# Target elastic constant C11 for BeO (wurtzite): scan of biaxial strain in the (0001) plane

Which biaxial strain in the (0001) plane gives BeO (wurtzite) an elastic constant C11 of 479.2 GPa within 2.0 GPa? Runs with PBEsol in Quantum ESPRESSO answer this. Runs are possible only at -1.5, -1, -0.5 and 0 %.

Starting at 0 %, the result is 437.7 GPa.

Since the first run, at an extreme setting, fell short, the remaining candidates all lie on one side. -0.5 % gives 451.1 GPa.

The last two runs, joined by a straight line, put the target near -1.55 %. At -1.5 %, the closest setting available: 478.8 GPa.

That matches 479.2 GPa within tolerance, and the search stops here, after three runs.